Searching crystals that contain germanium for a target minimum direct gap

We look for a crystal among 10 crystals that contain germanium whose minimum direct gap is 0.532 eV, to within 0.040 eV. Candidates are calculated one by one with r2SCAN+rVV10 in VASP 6.6.1. For each candidate, the mean nearest-neighbour distance from earlier calculations is as follows.

\begin{tabular}{lrr}
\hline
candidate & structure & mean nearest-neighbour distance (Å) \\
\hline
Ge2Sb4Te5Se3 & Cm & 2.90 \\
PtGeO2 & P4mm & 2.06 \\
Ge2Pb3Se5 & R-3m & 2.93 \\
Mg3GeO4 & Cm & 1.99 \\
GeSnSe2S2 & P2/m & 2.51 \\
GeBi3SbTe7 & P3m1 & 3.04 \\
GeSnSe2 & Pm & 2.63 \\
GeSb2Te4 & R3m & 2.97 \\
SiGe & Pmm2 & 2.38 \\
Ge3PbTe4 & Pm & 2.81 \\
\hline
\end{tabular}

For crystals that contain germanium, earlier results suggest that a larger mean nearest-neighbour distance usually comes with a smaller minimum direct gap, and the search follows this.

Starting with Ge2Pb3Se5, we obtain 0.299 eV.

The value lies below the target. The next candidate, Ge3PbTe4, has a smaller mean nearest-neighbour distance of 2.81 Å and yields 0.753 eV.

A straight line through the two latest results meets the target at a mean nearest-neighbour distance of about 2.87 Å, so the next candidate is Ge2Sb4Te5Se3, at 2.90 Å. It yields 0.517 eV.

This crystal meets the target of 0.532 eV, and the search stops after three runs.